Goal: find the biaxial strain in the (0001) plane at which the volume per atom of GaIn3O6 (R3) equals 12.20 Å³ to within 0.02 Å³. Method: r2SCAN calculations in VASP. For this question, the set of allowed settings is fixed: -1, 0, +1 and +2 %.

The first run, at 0 %, gives 11.96 Å³.

At this point the result is too low. It is known that stretching a crystal usually gives it more volume. Applying this, the next setting is +1 %, and the run gives 12.09 Å³.

A linear estimate from the last two runs puts the target near +1.8 %. We use the closest available setting, +2 %. It gives 12.21 Å³.

No further runs are needed, because this value is within the tolerance. In total, the search took three runs.